Among 16 crystals of space group Fm-3m, one with a maximum zone-centre phonon frequency without LO shift of 284 cm⁻¹ (tolerance 30 cm⁻¹) is sought. Each candidate is calculated separately, PET-OMAD-S in UPET 0.3.1.

Each candidate's mean atomic mass is known in advance, as follows:

```
candidate  mean atomic mass (u)
Cs2SnI6                   127.3
Sr2CuWSe6                  89.6
Cs2TaBiS6                  84.8
Rb2NbBiO6                  56.9
K2TaSbO6                   47.7
Sr6BiPN2                   79.4
Ag2SeBr6                   86.0
AuPt7                     195.3
LiAg7                      95.3
BaCaTi2O6                  36.9
ScPb2BiS6                  86.1
Li3Zn                      21.5
Cs2PdF6                    54.0
Sr6BiAsN2                  83.8
Na3Sb                      47.7
Sr6BiSbN2                  88.4
```

Earlier results for crystals of space group Fm-3m show that those with a higher mean atomic mass mostly have a lower maximum zone-centre phonon frequency without LO shift. This guides the choice of the next candidate. The search starts at ScPb2BiS6, which gives a maximum zone-centre phonon frequency without LO shift of 389 cm⁻¹. The result is too high. Moving to a higher mean atomic mass, LiAg7 at 95.3 u gives 295 cm⁻¹. This crystal is the one that was looked for, and the search ends.